To find a crystal among 13 crystals that contain nitrogen whose transverse speed of sound equals 3.93 km/s within 0.06 km/s, we calculated the transverse speed of sound candidate by candidate using SevenNet-0 in SevenNet. The table below gives the known mean atomic mass for every candidate.

| candidate | structure | mean atomic mass (u) |
|---|---|---|
| Zr4TiN5 | Immm | 48 |
| Sc4AlN5 | I4/mmm | 28 |
| Si2PbN4 | I-42d | 46 |
| SiGe3N4O2 | P1 | 33 |
| Nb2CN | P4/mmm | 53 |
| CdGeN2 | P2_1/c | 53 |
| Cd2Co6CN | P4/mmm | 60 |
| BaZrN2 | R-3m | 64 |
| InN | wurtzite | 64 |
| HfTa2Nb4N7 | C2/m | 72 |
| La3Si2N3O4 | I-4m2 | 48 |
| Ta2WN3 | Amm2 | 98 |
| ZrHfTi6N8 | Amm2 | 42 |

For crystals that contain nitrogen, a higher mean atomic mass has mostly been found alongside a lower transverse speed of sound in earlier results, which informed the order in which candidates were examined.

The first candidate, HfTa2Nb4N7, gives a transverse speed of sound of 2.98 km/s.

The value falls short of the target, and we therefore selected Zr4TiN5, whose mean atomic mass of 48 u is lower. Its calculation gives 3.92 km/s.

Its value matches the target of 3.93 km/s within the tolerance, so this is the crystal that was sought.